# Searching crystals of space group R3 for a wanted effective hole mass

This search covers 8 crystals of space group R3. The goal is an effective hole mass of 0.977 mₑ, within 0.050 mₑ. Candidates are calculated one at a time with r2SCAN+rVV10 in VASP 6.6.1. The structures used here come from an earlier relaxation with PBE. Earlier calculations give the band gap of every candidate. These values are listed below.

| candidate | band gap (eV) |
|---|---|
| Mg2GeSnO6 | 3.613 |
| LuAlGa2Se6 | 0.597 |
| Mg2SiGeO6 | 5.089 |
| Al2GaInSe6 | 0.485 |
| LaY2ScO6 | 4.707 |
| LuAlGa2S6 | 1.421 |
| LuAl2GaS6 | 2.229 |
| LaYCr2O6 | 2.422 |

For crystals of space group R3, earlier results link two properties. A larger band gap mostly comes with a larger effective hole mass. We pick candidates with this in mind.

First comes LaY2ScO6. The calculated effective hole mass is 1.673 mₑ. We are above the target. Next is Mg2GeSnO6, with a smaller band gap of 3.613 eV. Its result is 1.897 mₑ. With Mg2GeSnO6, the result moved in the wrong direction. The rule of thumb failed here. Other factors besides the band gap must matter. The search goes on. We are above the target. Next is LuAl2GaS6, with a smaller band gap of 2.229 eV. Its result is 0.970 mₑ. The result is close enough to the target. This crystal is the answer.